The aim is to determine the biaxial strain in the (10-10) plane for which Ru (hcp) attains a density of 12.591 g/cm³, within a tolerance of 0.020 g/cm³. The calculations are carried out in UPET 0.3.1 with PET-OMat-S. Calculations are available only at the following settings: -2.4, -1.6, -0.8 and 0 %.

At 0 %, the initial calculation yields 12.190 g/cm³. So far the result is too low. It is known that stretching a crystal usually lowers its density. The search therefore moves to −0.8 %, which yields 12.324 g/cm³. Linear estimation from the two latest results suggests a setting of about −2.39 %. The nearest one available, −2.4 %, returns 12.597 g/cm³. With 12.597 g/cm³ at −2.4 %, the target is reached. The search required three runs.